Using VASP with LDA, we search for the pressure at which the change in volume per atom of MgO (P6_3/mmc) equals -7.06 % to within 0.30 %. For this question, results are available only for 4, 8, 12 and 16 GPa.

We start with 4 GPa and obtain -2.58 %. Too high at the first, end-of-range setting. That leaves settings on one side only. The next, 12 GPa, gives -6.91 %. This value is close enough to the target, so the search is finished.